**ZnS (wurtzite): thickness of a film with (10-10) faces required for a target minimum direct gap**

The aim is the thickness of a film with (10-10) faces that brings the minimum direct gap of ZnS (wurtzite) to 2.445 eV, within 0.007 eV. Calculations with PBE in CP2K 2026.2 answer this. Before the calculations, each structure was relaxed with PBEsol. Calculations are available only at 6.6, 9.8, 13.1 and 16.4 Å.

The calculation at 16.4 Å comes first and gives 2.299 eV. The value from the first run, made at an extreme setting, is below the target. The search therefore moves to the settings on one side, starting with 13.1 Å, which gives 2.318 eV. The result moved toward the target without reaching it, so we continue to 9.8 Å, which gives 2.359 eV. Continuing in the same direction to 6.6 Å gives 2.443 eV, as the last step was not large enough. This lies within tolerance, so the search stops after four runs.